## Which of the crystals that contain cobalt has the wanted volume per atom

The task: among 8 crystals that contain cobalt, find one with a volume per atom of 10.701 Å³, within 0.400 Å³. Each candidate is calculated in turn with PBEsol+U in SIESTA. Each candidate comes with a known mean atomic mass:

```
candidate           mean atomic mass (u)
CaCo2O4 (spinel)                   31.71
Li6CoO4 (P4_2/nmc)                 14.96
NaCoF4 (Cmmm)                      26.32
CoSO4 (Cmcm)                       25.83
NaCoO2 (R-3m)                      28.48
CaCo2S4 (spinel)                   40.88
CoF2 (P4_2/mnm)                    32.31
CaCo2Se4 (spinel)                  67.69
```

The choice is guided by earlier results. In crystals that contain cobalt, a higher mean atomic mass mostly comes with a larger volume per atom.

The first candidate is Li6CoO4. Its volume per atom comes out at 9.107 Å³. This falls short. A higher mean atomic mass should help, so CoSO4 is tried. Its mean atomic mass is 25.83 u, its result 11.006 Å³. That is close enough to 10.701 Å³. The search ends after two runs.